**Finding the strain along [100] under uniaxial stress that gives VWC (Pmn2_1) the density we want**

We want to find the strain along [100] under uniaxial stress at which VWC (Pmn2_1) has a density of 11.76 g/cm³, give or take 0.01 g/cm³. To get there, we run PBEsol in SIESTA 5.4.2. We can only run it at -1.6, -0.8, 0, +0.8 and +1.6 %, so those are the settings to pick from.

Starting at 0 %, we get 11.85 g/cm³. So far the result is too high. The physics helps here: stretching a crystal usually lowers its density. Following that, we pick +1.6 %, which comes out at 11.76 g/cm³. So we're within the tolerance, and that ends the search.